# Searching crystals of two elements for a target Drude plasma energy

Using SIESTA at the WC level, we looked for a crystal among 10 crystals of two elements whose Drude plasma energy is 5.992 eV, within 0.200 eV, one calculation at a time. Previous calculations provide the volume per atom for every candidate, listed below.

```
candidate,structure,volume per atom (Å³)
SrSi2,CdI2 type,23.1
PdTe2,CdI2 type,24.5
LiPt,WC type,13.6
MgAg,CsCl type,17.8
CaSi,Cmcm,23.1
InSe,rock salt,25.3
AlAg,P4/mmm,16.3
InTe,rock salt,29.7
CuPt,WC type,13.5
Na2Li,P-3m1,31.7
```

Among earlier results for crystals of two elements, those with a larger volume per atom mostly have a lower Drude plasma energy, which guides the choice here.

The first candidate is LiPt, with a Drude plasma energy of 6.898 eV. That is too high, so next is a crystal with a larger volume per atom: AlAg, at 16.3 Å³. It gives 8.383 eV. The rule of thumb fails for AlAg, whose result moved away from the target. Clearly the volume per atom is not the whole story, and the search continues. With the result too high, a candidate with a larger volume per atom is selected, namely PdTe2 at 24.5 Å³. It yields 5.804 eV. This is the crystal sought, so the search ends here.